Using CP2K and PBE, a series of runs was performed on HfSnO4 (Cmmm) to locate the shear strain between [010] and [001] at which its mean nearest-neighbour distance equals 2.0867 Å within 0.0005 Å. The setting may take the values 0, +1.5, +3 and +4.5 % and no others.

Starting at 0 %, the calculation returns 2.0886 Å.

With the first run at the outermost setting and its value too high, only settings on the opposite side are left to consider. The next run, at +3 %, gives 2.0836 Å.

A straight line through the last two runs reaches the target at about +1.1 %. The nearest available setting, +1.5 %, gives 2.0869 Å.

This value meets the target within the tolerance, and the search is therefore complete.